Using r2SCAN in VASP 6.6.1, we look for the biaxial strain in the (0001) plane that brings the density of Ga2InP3 (P3m1) to 4.515 g/cm³, within 0.008 g/cm³. Here the calculation accepts only a few settings, namely -2.25, -1.5, -0.75 and 0 %.

Our first setting is 0 %. It gives 4.359 g/cm³. The value so far is too low. Since stretching a crystal usually lowers its density, we move to -1.5 %, which gives 4.466 g/cm³. If we draw a straight line through the last two results, it hits the target near -2.19 %. At -2.25 %, the nearest setting, we obtain 4.519 g/cm³. We are now within the tolerance, so no further run is needed. The search takes three runs in total.